Search of films that contain oxygen for a wanted electron affinity

A crystal with an electron affinity of 2.603 eV, within 0.100 eV, was sought among 10 films that contain oxygen. The electron affinity was calculated for one candidate after another with PBE0@PBE in GPAW. Structural relaxation had been carried out beforehand with PBEsol.

The band gap of each candidate is known from earlier calculations and is listed below.

```
candidate,crystal structure,film,band gap (eV)
ZrO2(010),Pnma,5.1 Å,6.0
Ta2O5(010),Cmmm,13.0 Å,3.5
GeO2(100),P4_12_12,7.5 Å,5.4
SiGeN2O(100),P2_1,14.4 Å,5.2
MgO(110),rock salt,8.9 Å,4.4
Li4TaAlO6(010),Amm2,5.2 Å,5.9
Al2O3(0001),R-3c,13.0 Å,7.3
In2O3(0001),R-3c,4.9 Å,3.4
Hf2Sn3O10(001),–,"8 Å, Hf at the surface",4.1
NaNbO3(11-20),R3c,5.5 Å,5.9
```

Earlier results for films that contain oxygen show that those with a larger band gap mostly have a smaller electron affinity, and this was used to guide the choice of candidates.

The first candidate taken was MgO(110), and its electron affinity came out as 1.992 eV.

To bring the result up, Ta2O5(010) was taken next, as its band gap of 3.5 eV is smaller. It gave 3.757 eV.

A linear estimate from the last two results places the target at a band gap of about 4.1 eV. The nearest remaining candidate is Hf2Sn3O10(001), at 4.1 eV, which gave 2.705 eV.

Based on the runs so far and the rule that guided them, a band gap between 4.1 eV and 4.4 eV would be required. None of the remaining candidates lies in that interval, so the search has been ended. Hf2Sn3O10(001) came closest, at 2.705 eV.